Crystals that contain iron screened for a target volume per atom

Among 9 crystals that contain iron, which one has a volume per atom of 14.3 Å³, within 0.3 Å³? To answer this, we calculate the volume per atom with PBEsol in VASP 6.6.1, one candidate after another.

Below, the candidates appear with their known mean atomic mass.

<table>
<tr><th>candidate</th><th>mean atomic mass (u)</th></tr>
<tr><td>LaFe3Si2 (P6/mmm)</td><td>60.44</td></tr>
<tr><td>AlFe (P2_13)</td><td>41.41</td></tr>
<tr><td>FeNiPdPt (R3m)</td><td>104.01</td></tr>
<tr><td>Fe2AsI (P-6m2)</td><td>78.38</td></tr>
<tr><td>Fe2CoNi9 (Cmmm)</td><td>58.24</td></tr>
<tr><td>Fe2Te3S (Pm)</td><td>87.76</td></tr>
<tr><td>Fe7CoNi6 (P4/mmm)</td><td>57.29</td></tr>
<tr><td>Nb7Fe6 (R-3m)</td><td>75.80</td></tr>
<tr><td>Mn2FeSn (Ama2)</td><td>71.11</td></tr>
</table>

The choice is guided by a trend. For crystals that contain iron, those with a higher mean atomic mass mostly show a larger volume per atom. The first candidate is Fe2Te3S. Its volume per atom comes out as 18.6 Å³. The result lies above the target. We therefore turn to a crystal with a lower mean atomic mass: Fe2CoNi9, at 58.24 u. Its value is 10.5 Å³. A straight line through the last two results puts the target at a mean atomic mass of about 72.09 u. Of the remaining candidates, Mn2FeSn comes nearest, at 71.11 u. It gives 13.1 Å³. A straight line through the two latest results suggests a mean atomic mass of about 77.05 u. Since Nb7Fe6 lies nearest, at 75.80 u, it is calculated next. The value is 14.1 Å³. The result matches the target of 14.3 Å³. This crystal is the one sought.